### Finding the biaxial strain in the (10-10) plane that gives Ta2NbN3 (P-6) the wanted density

Goal: find the biaxial strain in the (10-10) plane that brings the density of Ta2NbN3 (P-6) to 12.074 g/cm³ within 0.030 g/cm³, using PBEsol calculations in VASP. My runs are limited to -2, -1, 0, +1 and +2 %.

My first setting was 0 %, which gives 12.222 g/cm³. The value so far is too high. Since stretching a crystal usually lowers its density, I moved to +2 %, which gave 11.909 g/cm³. A linear estimate from the last two points puts the target near +0.9 %. I ran the closest setting, +1 %, and got 12.065 g/cm³. This value is acceptable, and I stopped the search.